BaSr2Cl6 (P-6): finding the biaxial strain in the (0001) plane that gives a target minimum direct gap

Using r2SCAN in GPAW, we searched for the biaxial strain in the (0001) plane at which BaSr2Cl6 (P-6) has a minimum direct gap of 5.20 eV, within 0.03 eV. Only -4.5, -3, -1.5 and 0 % are available as settings for the runs.

Starting at 0 %, we obtain 5.12 eV.

The first run, at one end of the range of settings, gave a value below the target. All remaining settings lay on one side of it. We therefore ran −1.5 % next, which gave 5.26 eV. The target of 5.20 eV lies between the results for −1.5 % and 0 %. These settings are neighbours. Neither result is within the tolerance, so the search ends without a match. The closest result, 5.26 eV, came from −1.5 %. Interpolating linearly between the two gives about −0.9 %.